Searching point defects in crystals that contain magnesium for a wanted maximum gap near the Fermi level

The search runs over 9 point defects in crystals that contain magnesium. The target maximum gap near the Fermi level is 1.419 eV, within 0.100 eV. One candidate at a time gets an r2SCAN+D3(BJ) calculation in the unnamed code. Earlier calculations already give the distance to the site's neighbours for each candidate. The table shows them.

```
candidate  crystal structure                                                                defect  mean distance to neighbours (Å)
Mg2InSbN4             Pmn2_1                                            Ge-doped, cell of 32 atoms                           1.8703
Mg2PN3                Cmc2_1                                            In-doped, cell of 48 atoms                           2.3060
Mg2SiSnO6                 R3                                             B-doped, cell of 40 atoms                           2.1696
MgHg3Te4               I-42m                                            Cd-doped, cell of 32 atoms                           2.8207
MgZn2O3                 Pmm2                                            La-doped, cell of 48 atoms                           2.2629
Mg3BiSb                 P3m1  Li-doped, −0.8% biaxial strain in the (0001) plane, cell of 30 atoms                           3.1280
Mg2SiGeN4               P2_1                                            Al-doped, cell of 32 atoms                           1.9105
MgInAg2F7               Imma                                            Hg-doped, cell of 44 atoms                           2.3127
MgSe               rock salt                                            Ge-doped, cell of 54 atoms                           2.7566
```

Earlier results give us a hint for point defects in crystals that contain magnesium. Those with a larger distance to the site's neighbours mostly have a smaller maximum gap near the Fermi level. We let this guide the choice. The search begins with La-doped MgZn2O3. Its maximum gap near the Fermi level is 1.803 eV. Too high. We move to Hg-doped MgInAg2F7, whose distance to the site's neighbours is larger at 2.3127 Å. That gives 1.740 eV. The value is above the target. Next comes a crystal with a larger distance to the site's neighbours: Ge-doped MgSe, at 2.7566 Å. Its result is 0.859 eV. Let me write down the range: 2.3127 Å to 2.7566 Å. That is where the distance to the site's neighbours of the crystal we want should fall, given the rule and the results so far. Next to it go the untried candidates. None of them fits inside the range. The search closes after three runs, with Hg-doped MgInAg2F7 nearest at 1.740 eV.